### Searching over the pressure to reach a target lattice parameter a for La2MnAlO6 (P4/mmm)

For La2MnAlO6 (P4/mmm), we looked for the pressure at which the lattice parameter a was 3.7078 Å, give or take 0.0050 Å. We ran PBEsol in VASP at one setting after another. We could only run calculations at 0, 4, 8 and 16 GPa, so we limited the search to these settings.

Our first run was at 0 GPa. It gave 3.8155 Å. At this point the value was too high. We knew that pressure usually shortens the lattice parameters, so we chose 8 GPa as the next setting, on the side that this pointed to. It gave 3.7686 Å. From the last two points, a straight line gave about 18.4 GPa for the target. The nearest available setting was 16 GPa. It gave 3.7058 Å. That was close enough, and the search ended here.